## SrSnO3 (I4/mcm): the strain along [110] under uniaxial stress for a given density

This search looks for the strain along [110] under uniaxial stress that gives SrSnO3 (I4/mcm) a density of 6.47 g/cm³ ± 0.01 g/cm³. The runs are made with HSE06 in VASP 6.6.1. Runs are possible only at -3.6, -2.4, -1.2 and 0 %.

The first run is at 0 % and gives 6.39 g/cm³. So far the value is too low. It is known that stretching a crystal usually lowers its density. This points to -1.2 % as the next setting. The result is 6.43 g/cm³. A straight line through the last two runs reaches the target near -2.4 %. The nearest available setting is -2.4 %, which gives 6.47 g/cm³. This is within the tolerance of the target. The search ends with three runs in total.

The table lists each run described above, in order.

\begin{tabular}{lr}
\hline
strain (\%) & density (g/cm³) \\
\hline
0 & 6.39 \\
-1.2 & 6.43 \\
-2.4 & 6.47 \\
\hline
\end{tabular}